Finding the pressure that gives ZrNb2Ru2N5 (Imm2) the wanted mean nearest-neighbour distance

At which pressure does the mean nearest-neighbour distance of ZrNb2Ru2N5 (Imm2) reach 2.1450 Å, within 0.0020 Å? We answer this with PBE calculations in the unnamed code. The workflow accepts only 0, 5, 10 and 15 GPa as settings, so the answer has to come from this list.

The first run, at 0 GPa, gives 2.1616 Å. So far the result is too high. We know that pressure usually brings the atoms closer together, so the next run uses 10 GPa and gives 2.1382 Å. The linear estimate from the last two runs points to about 7.1 GPa, so we run the nearest setting, 5 GPa, and get 2.1494 Å. We find no setting that hits 2.1450 Å. The results for 5 GPa and 10 GPa sit on either side of it, both outside the tolerance. Of the two, 5 GPa is closer, with 2.1494 Å. A straight line through both results crosses 2.1450 Å near 7.0 GPa.